This search looked for the biaxial strain in the (100) plane that brought the band gap of AlH3O3 (P2_1/c) to 5.79 eV, within 0.01 eV, using PBE+D3 calculations in SIESTA 5.4.2. All crystal structures came from an earlier relaxation with PBE+D3(BJ). No runs were possible at settings other than -3, -2, -1 and 0 %.

The first run, at 0 %, gave 5.61 eV. The value from the first run, made at the edge of the available settings, was too low. This left settings on one side only. -1 % came next and gave 5.71 eV. From the last two runs, a linear estimate placed the target near -1.8 %. The closest setting that could be used was -2 %, where the value was 5.79 eV. Since this lay within the tolerance, the search was complete.

The table below lists all runs described above, in the order in which they were made.

| strain (%) | band gap (eV) |
|---|---|
| 0 | 5.61 |
| -1 | 5.71 |
| -2 | 5.79 |